### Locating the biaxial strain in the (0001) plane at which GaAlN2 (P3m1) reaches a set elastic constant C12

Question: at which biaxial strain in the (0001) plane does the elastic constant C12 of GaAlN2 (P3m1) reach 122.84 GPa, within 4.00 GPa? We answer it with calculations using PBEsol in Quantum ESPRESSO 7.5. The available settings are -2.4, -1.2, 0, +1.2 and +2.4 %. There are no runs at any other setting.

The first run is at 0 % and gives 133.10 GPa. That is too high, and one run does not tell us which way to go. So a second run at -2.4 %: it gives 169.44 GPa. On a straight line through the last two results, the target sits at about +0.7 %. At +1.2 %, the nearest setting, we get 115.41 GPa. So the target of 122.84 GPa is bracketed by the neighbours 0 % and +1.2 %, yet both fall outside the tolerance. That ends the search with no setting found. +1.2 % is closest, giving 115.41 GPa. On a straight line between the two, the target would sit at about +0.7 %.